## Finding a crystal with a given mean nearest-neighbour distance among crystals of the NiAs type

Which of 13 crystals of the NiAs type has a mean nearest-neighbour distance of 2.176 Å, within 0.030 Å? We calculate the mean nearest-neighbour distance for one candidate at a time, with MS2 in GPAW 26.7.0. For all candidates the mean atomic mass is known in advance. Here it is:

```
candidate  mean atomic mass (u)
GaP                        50.3
HfC                        95.3
BN                         12.4
NbS                        62.5
AlAs                       51.0
MoP                        63.5
WC                         97.9
BP                         20.9
MgTe                       76.0
SiGe                       50.4
AuSn                      157.8
CdTe                      120.0
PdTe                      117.0
```

Earlier data on crystals of the NiAs type show a trend. Those with a higher mean atomic mass mostly also have a larger mean nearest-neighbour distance. We let this trend guide the search.

Candidate one is SiGe. The calculation gives 2.598 Å. Above the target. Next comes BN, with a lower mean atomic mass of 12.4 u. It gives 1.746 Å. We draw a straight line through the last two points. It predicts the target near a mean atomic mass of 31.6 u. The closest remaining candidate is BP (20.9 u). Its result is 2.163 Å. This crystal meets the target. No further calculation is needed.